# Tuning the density of ZrTiO4 (Cmmm) by biaxial strain in the (001) plane

At which biaxial strain in the (001) plane does the density of ZrTiO4 (Cmmm) equal 4.857 g/cm³, within 0.006 g/cm³? PBEsol calculations in GPAW are used to answer this. Runs are available at -1, -0.5, 0, +0.5 and +1 % and at no intermediate or further settings.

A first run at 0 % results in 4.888 g/cm³. The result so far is too high. Since stretching a crystal usually lowers its density, the next run used +1 %, which gave 4.823 g/cm³. The straight line through the two most recent results crosses the target at about +0.48 %. At +0.5 %, the nearest setting available, the result is 4.855 g/cm³. Since this is close enough to 4.857 g/cm³, the search is complete.

For reference, the runs described above are collected in the table below in the order in which they were made.

```
strain (%),density (g/cm³)
0,4.888
1,4.823
0.5,4.855
```